### Selecting among crystals that contain sulfur by maximum zone-centre phonon frequency without LO shift

Which of 11 crystals that contain sulfur has a maximum zone-centre phonon frequency without LO shift of 162.2 cm⁻¹, within 10.0 cm⁻¹? The maximum zone-centre phonon frequency without LO shift is determined for one candidate at a time with UPET using PET-OMat-S.

Earlier calculations provide the volume per atom for every candidate, as summarised below.

```
candidate  structure  volume per atom (Å³)
Sn4Te2SeS       P2/m                  29.5
MgNi4S6          R-3                  14.8
Sr2CdWS6        I4/m                  23.3
ZnCuTeS          R3m                  22.5
TlFe3S3       P6_3/m                  19.2
Mg5Se4S          R3m                  26.2
Sr4HgSnS6      P-3m1                  26.5
LiAlS2          R-3m                  16.0
TiNbS4        I4_1/a                  19.1
ZnHg2SeS2       Imm2                  25.7
Mg4CdS5         P3m1                  23.7
```

Earlier results for crystals that contain sulfur point to a common trend: where the volume per atom is larger, the maximum zone-centre phonon frequency without LO shift is mostly lower. This relation guided the choice of candidates. The first candidate is TiNbS4, whose maximum zone-centre phonon frequency without LO shift comes out as 398.9 cm⁻¹. As the result exceeds the target, the search turns to a crystal with a larger volume per atom, namely Sr4HgSnS6 (26.5 Å³), and obtains 255.6 cm⁻¹. Too high a result leads next to Sn4Te2SeS, whose volume per atom of 29.5 Å³ is larger, and the calculation gives 141.9 cm⁻¹. In this case the search was unsuccessful. Its guiding rule and the data gathered indicate that the wanted crystal would have a volume per atom between 26.5 Å³ and 29.5 Å³. Because no untested candidate lies within that interval, the search stopped at this point, with Sn4Te2SeS's value of 141.9 cm⁻¹ as the nearest result.